### Matching a set density within a group of crystals that contain oxygen

Calculations with PW91 in VASP search 13 crystals that contain oxygen for a density of 7.2 g/cm³, within 0.2 g/cm³. One candidate is calculated at a time. The table lists the candidates with their known mean atomic mass.

| candidate | structure | mean atomic mass (u) |
|---|---|---|
| HfSi2O6 | C2 | 37 |
| Cu2O | Pn-3m | 48 |
| LaScO3 | P3m1 | 46 |
| HfO2 | rutile | 70 |
| SrCaTiSnO6 | Pmmm | 39 |
| Cs2Ga2SO3 | R-3m | 61 |
| CaCuO2 | P4/mmm | 34 |
| SrSnB2O6 | R-3 | 32 |
| YVO4 | I4_1/amd | 34 |
| CaCoO2 | P4/mmm | 33 |
| AlBiO3 | R3m | 57 |
| ZrSi3O8 | P2/m | 25 |
| Al3InO6 | R3 | 29 |

In crystals that contain oxygen, the mean atomic mass and the density mostly rise together, as earlier results show. Those with a higher mean atomic mass thus tend to have a higher density. This guided the search. The search starts with HfO2. The result is 9.2 g/cm³. This lies above the target. A lower mean atomic mass is needed. AlBiO3 has 57 u and gives 8.2 g/cm³. A straight line through the two latest results points to a mean atomic mass near 44 u. LaScO3 has a mean atomic mass of 46 u, the closest among those left. The result is 5.4 g/cm³. The last two results define a straight line. It reaches the target near a mean atomic mass of 53 u. Cu2O, with 48 u, is closest. It yields 6.0 g/cm³. Of the values computed in four runs, the one for AlBiO3 (8.2 g/cm³) came closest. By those results and the search rule, the wanted crystal should have a mean atomic mass between 48 u and 57 u. No untried candidate falls there, so the search ends without a result.